At what thickness of a film with (11-20) faces does the surface energy of InAlN2 (P3m1) reach 1.682 J/m² within 0.005 J/m²? Runs with LDA in VASP 6.6.1 settle this. Calculations are available only at 4.9, 6.6, 8.2 and 9.8 Å, so the answer must be chosen from these settings.

In the first run, at 9.8 Å, the value obtained is 1.644 J/m². The value from the first run, made at a limiting setting, falls below the target. The search therefore continues on the only side left, where 6.6 Å gives 1.693 J/m². The runs at 6.6 Å and 9.8 Å fall on either side of the target. A run at 8.2 Å, lying between the two, gives 1.681 J/m². The target of 1.682 J/m² is thereby reached within the tolerance, after three runs in total.